# Controlling the uniaxial stress of MoN (P6_3mc) through the strain along [0001] under uniaxial stress

The question addressed here was at which strain along [0001] under uniaxial stress the uniaxial stress of MoN (P6_3mc) would equal 3.299 GPa to within 0.600 GPa. It was answered with PBE calculations in Quantum ESPRESSO 7.5. The grid of settings comprised -1, -0.5, +0.5 and +1 % only.

The search began at +1 %, where the value was 5.981 GPa. The value obtained so far was too high. Since more stretching needs more tensile stress, the next run used -0.5 %, which gave -2.965 GPa. A linear estimate from the last two runs placed the target near +0.55 %, so the next run was made at +0.5 %, the closest available setting. It gave 3.008 GPa. This lay close enough to the target of 3.299 GPa, and the search stopped after three runs.